### Screening of crystals that contain tantalum for a target minimum direct gap

We searched 14 crystals that contain tantalum for a crystal whose minimum direct gap equals 3.3 eV to within 0.1 eV, calculating one candidate at a time with PBE in FLEUR MaX-R8.1. The geometries used here were taken from earlier relaxations with PBEsol. The following table gives the mean atomic mass of each candidate, which was available beforehand.

| candidate | structure | mean atomic mass (u) |
|---|---|---|
| LiTaO3 | P6_322 | 47 |
| TaGaC2 | P6_3mc | 69 |
| Sc2TaNbO8 | P2 | 41 |
| Li2TaNbO6 | Fm-3m | 38 |
| LaTaO4 | P-4m2 | 64 |
| LiTaO3 | R3c | 47 |
| TaNbN2 | Imm2 | 75 |
| ScTaO4 | P2_1 | 48 |
| TaAlN2O | C2/m | 50 |
| TaNbGeO6 | P4_2nm | 49 |
| Ta2CuAgO6 | R32 | 63 |
| LiTaO3 | P4/mbm | 47 |
| CsLiTa2O6 | Fm-3m | 60 |
| Ta2Cd2O7 | Fd-3m | 64 |

Candidates were selected using the trend found earlier for crystals that contain tantalum: a higher mean atomic mass mostly came with a smaller minimum direct gap.

1. The first candidate was LiTaO3 (R3c), for which the minimum direct gap came out as 3.9 eV.
2. As the last result was too high, the search moved to a higher mean atomic mass and took TaAlN2O (50 u), giving 1.5 eV.
3. The straight line through the previous two results reached the target at a mean atomic mass of about 48 u. Among those left, ScTaO4 was nearest, at 48 u, and its result was 3.3 eV.

This value agreed with the target of 3.3 eV within the tolerance, and the crystal was taken as the one sought.